**Adjusting biaxial strain in the (001) plane to obtain a given maximum atomic spin moment for Fe3NiB2 (Fmm2)**

I want to find the biaxial strain in the (001) plane at which Fe3NiB2 (Fmm2) has a maximum atomic spin moment of 1.662 μB, within 0.010 μB. For this, I run LDA calculations in VASP. My calculations are restricted to the settings -2, -1, 0, +1 and +2 %, so I cannot evaluate any value in between.

At +2 %, the first calculation yields 1.704 μB. Because the starting setting was already at the edge of the range and its result was too high, the search can only move in one direction. I take 0 % and obtain 1.559 μB. From a straight line through the last two results, I expect the target near +1.4 %. At +1 %, the nearest setting I can use, the result is 1.632 μB. The search ends without a match. Neighbouring settings +1 % and +2 % bracket the target of 1.662 μB, yet both results stay outside the tolerance. I record +1 % as the closest, with 1.632 μB, and note that linear interpolation puts the target at about +1.4 %.